Out of 11 crystals of space group P3m1 that contain antimony, we want one whose effective electron mass comes to 0.25 mₑ, with a tolerance of 0.03 mₑ. The effective electron mass is computed with PBE in VASP 6.6.1, one candidate after another. The table below lists the minimum direct gap of each candidate, taken from earlier calculations.

| candidate | minimum direct gap (eV) |
|---|---|
| Cs3BiSbI9 | 1.82 |
| Rb3BiSbCl9 | 2.84 |
| YbMg2BiSb | 0.87 |
| Cs3BiSbCl9 | 2.88 |
| K3BiSbCl9 | 2.84 |
| Tl9Sb2AsS9 | 1.53 |
| Na3BiSbCl9 | 2.79 |
| Tl3BiSbCl9 | 2.76 |
| Cs3SbAsBr9 | 2.03 |
| Al4SbAs2P | 0.43 |
| Cs3SbAsI9 | 1.59 |

Earlier results for crystals of space group P3m1 that contain antimony show that those with a larger minimum direct gap mostly have a larger effective electron mass. We use this to guide the choice.

The first candidate is Na3BiSbCl9, and its effective electron mass comes out as 0.89 mₑ. The value is above the target, so we go to a smaller minimum direct gap. YbMg2BiSb, with 0.87 eV, gives 0.25 mₑ. Its value is close enough to 0.25 mₑ, which makes it the crystal we wanted. The search took two runs.